The target is a mean nearest-neighbour distance of 2.8740 Å for Ge2Bi2Te5 (Cm), with a tolerance of 0.0006 Å. The setting varied is the biaxial strain in the (010) plane. Each run uses PET-OMAD-S in UPET 0.3.1. The set of possible settings was limited to -2, -1, 0, +1 and +2 %.

At +1 %, the calculation yields 2.8717 Å.
The value obtained so far is too low. Since stretching a crystal usually moves its atoms apart, the search moves to +2 %. This run gives 2.8739 Å.
The result is within the tolerance. No further runs are needed.